### Searching crystals of two elements for a target maximum zone-centre phonon frequency without LO shift

We look for a maximum zone-centre phonon frequency without LO shift of 299.6 cm⁻¹, within 10.0 cm⁻¹, among 13 crystals of two elements. One crystal is calculated at a time. The method is PW91, and the program is SIESTA. Each candidate has a known volume per atom from previous calculations. The table shows these values.

| candidate | volume per atom (Å³) |
|---|---|
| HfN (rock salt) | 11.8 |
| CuCl (wurtzite) | 20.4 |
| GaAs (zinc blende) | 24.2 |
| GaRu (CsCl type) | 14.0 |
| PtSn (NiAs type) | 21.1 |
| HgTe (P3_121) | 29.9 |
| TiNi (CsCl type) | 13.6 |
| AlCu (R-3m) | 13.7 |
| Y2O3 (P-3m1) | 13.8 |
| SnO2 (rutile) | 13.0 |
| Na3Bi (Fm-3m) | 28.6 |
| Si2Ge (P3m1) | 21.9 |
| NbC (rock salt) | 11.3 |

Candidates are chosen with one trend in mind. In earlier results for crystals of two elements, those with a larger volume per atom mostly show a lower maximum zone-centre phonon frequency without LO shift.

The search starts with HgTe. The result is 158.6 cm⁻¹. The value is too low. The next crystal, Si2Ge, has a smaller volume per atom of 21.9 Å³. The result is 476.5 cm⁻¹. By a straight line through the last two results, the target lies near a volume per atom of 26.4 Å³. The next candidate is GaAs, with 24.2 Å³. It gives 252.5 cm⁻¹. The search ends here without a match. Based on the results so far and the rule that guided the search, the wanted crystal should have a volume per atom between 21.9 Å³ and 24.2 Å³. None of the untried candidates falls in that range. The closest result was that of GaAs, at 252.5 cm⁻¹.